### A wanted Fermi velocity for Ga2Cu (P4/mmm) by adjusting the biaxial strain in the (001) plane

Sought: the biaxial strain in the (001) plane that brings the Fermi velocity of Ga2Cu (P4/mmm) to 11.200 ×10⁵ m/s, within 0.020 ×10⁵ m/s. Each run uses vdW-DF-cx in SIESTA 5.4.2. The choice is limited to -2.25, -1.5, -0.75 and 0 %, since calculations are possible at these settings and at no others.

A first run at 0 % yields 10.822 ×10⁵ m/s. The search began at the limit of the available settings, and the result there was too low. With only one direction left open, the next run took -0.75 % and returned 10.972 ×10⁵ m/s. The step helped but fell short. Further on, at -1.5 %, the result is 11.110 ×10⁵ m/s. Drawing a straight line through the last two results puts the target near -1.99 %. The run at -2.25 %, the nearest setting, gives 11.195 ×10⁵ m/s. That result is within the tolerance, and the search stops after four runs.